## Search among crystals that contain magnesium for a given minimum direct gap

Which of 10 crystals that contain magnesium has a minimum direct gap of 2.51 eV, within 0.09 eV? This was determined by calculating the minimum direct gap of one candidate at a time in SIESTA with PBEsol. Prior to these calculations, the geometries were relaxed using another method, PBE. Values of mean atomic mass are known in advance for all candidates and are shown below.

| candidate | structure | mean atomic mass (u) |
|---|---|---|
| MgZn4Te4Se | Imm2 | 87.5 |
| Mg3Zn4CdO8 | Pm | 35.9 |
| K2MgGeO4 | F-43m | 29.9 |
| MgAl4CdO8 | F-43m | 26.6 |
| MgZn3SnO6 | R3m | 39.6 |
| Mg5Zn2O7 | C2/m | 26.0 |
| SrMgSO | R3m | 40.0 |
| Mg2Zn3SeS4 | R3m | 45.2 |
| MgNb2O6 | P-42_1m | 34.0 |
| MgZrAl2O6 | R32 | 26.5 |

For crystals that contain magnesium, earlier results show that a higher mean atomic mass mostly goes with a smaller minimum direct gap. This was used to guide the choice. A first calculation for SrMgSO yields 2.15 eV. To bring the result up, Mg3Zn4CdO8 was tried, having a lower mean atomic mass of 35.9 u. It gives 1.22 eV. Against expectation from mean atomic mass, the result for Mg3Zn4CdO8 is further off. Thus mean atomic mass is not all that counts, and the search proceeds. To bring the result up, Mg5Zn2O7 was tried, having a lower mean atomic mass of 26.0 u. It gives 2.78 eV. A linear estimate from the last two results places the target near a mean atomic mass of 27.7 u. The closest remaining candidate is MgAl4CdO8, at 26.6 u, which gives 3.43 eV. For MgAl4CdO8, the result went the wrong way despite its mean atomic mass. Other factors besides mean atomic mass clearly play a part, so further candidates are calculated. As the result is above the target, MgNb2O6 was chosen next for its higher mean atomic mass (34.0 u). This gives 2.45 eV. This crystal meets the tolerance and is the one that was looked for.